Finding the strain along [0001] under uniaxial stress that gives TaWMo2N4 (P3m1) the wanted density

Here the target is a density of 12.712 g/cm³ for TaWMo2N4 (P3m1), within 0.006 g/cm³, and the quantity we vary is the strain along [0001] under uniaxial stress. Calculations are done with PBEsol in VASP 6.6.1. Keep in mind that calculations are available only at -1, -0.5, 0, +0.5 and +1 %, so the answer has to be one of these settings.

The calculation at 0 % comes out at 12.655 g/cm³. So far the result is too low. Recall that stretching a crystal usually lowers its density. Following that, we try -1 % next and obtain 12.715 g/cm³. That is within the tolerance, which ends the search after two runs. For the record, interpolation between the runs places exactly 12.712 g/cm³ near -0.950 %.